**Picking out one of the films with (100) faces that contain selenium by its ionisation energy**

This search asks which of 11 films with (100) faces that contain selenium reaches an ionisation energy of 6.45 eV, within 0.05 eV. We use HSE06@PBE in GPAW 26.7.0 and calculate one candidate at a time. The structures themselves come from an earlier relaxation with PBE, not from the method used for the properties.

The following table gives, for each candidate, the band gap found in earlier calculations.

\begin{tabular}{lrrr}
\hline
candidate & crystal structure & film & band gap (eV) \\
\hline
KNaSe(100) & Pnma & 8.1 Å & 2.5 \\
GaPSe4(100) & I-4 & 12.0 Å & 2.2 \\
MgZn2SeS2(100) & I-4m2 & 8.0 Å & 3.3 \\
Li3PSe2S2(100) & P-42\_1m & 15.4 Å & 2.8 \\
In2SeS(100) & Pmn2\_1 & 8.2 Å & 2.0 \\
SiSnSeO3(100) & – & 9 Å, Se at the surface & 0.9 \\
Pd3Pt3Se2S4(100) & – & 9 Å, Se at the surface & 0.9 \\
ZnCd2Se3(100) & I-4m2 & 8.5 Å & 2.2 \\
Sr3Cd3Ge3Te8Se4(100) & – & 13 Å, Se at the surface & 1.3 \\
Te5Se(100) & C2 & 11.7 Å & 1.0 \\
GaTlTeSe(100) & P4/mbm & 8.5 Å & 1.2 \\
\hline
\end{tabular}

To choose among the candidates, we relied on a trend seen in earlier results for films with (100) faces that contain selenium: a larger band gap mostly goes with a higher ionisation energy.

1. Our first choice is SiSnSeO3(100), with a calculated ionisation energy of 5.51 eV.
2. We need to bring the value up, so the next crystal should have a larger band gap. We pick In2SeS(100) (2.0 eV) and get 6.28 eV.
3. That is too low. The next candidate should have a larger band gap, so we choose GaPSe4(100), with 2.2 eV, and obtain 6.45 eV.

This is the crystal we were looking for, so the search ends here after three runs.